Goal: find the biaxial strain in the (11-20) plane that brings the mean nearest-neighbour distance of ScZnInO4 (R3m) to 2.0332 Å within 0.0007 Å, using PBEsol calculations in VASP. Runs are available only at 0, +0.75, +1.5 and +2.25 %.

My first setting was 0 %, which gives 2.0292 Å. Status: the value is too low. From physics, stretching a crystal usually moves its atoms apart. I therefore ran +0.75 % next, which returned 2.0335 Å.

That meets the target within tolerance. I ended the search after two runs. Exactly 2.0332 Å would need about +0.698 %, interpolated between the runs.